Using HSE06 in the unnamed plane-wave code, we search for the biaxial strain in the (010) plane at which the mean nearest-neighbour distance of NiGe (Pnma) equals 2.328 Å within 0.001 Å. The available runs cover -0.8, 0, +0.8 and +1.6 %, and no other settings.

We start at 0 % and get 2.323 Å. The current value is too low. We know that stretching a crystal usually moves its atoms apart. That points to +1.6 % as the next setting, and it gives 2.332 Å.

From a straight line through the last two points, the target should lie near +0.89 %. The closest setting we can use is +0.8 %, and there the result is 2.328 Å. This lies within the tolerance of the target, so no further runs are needed.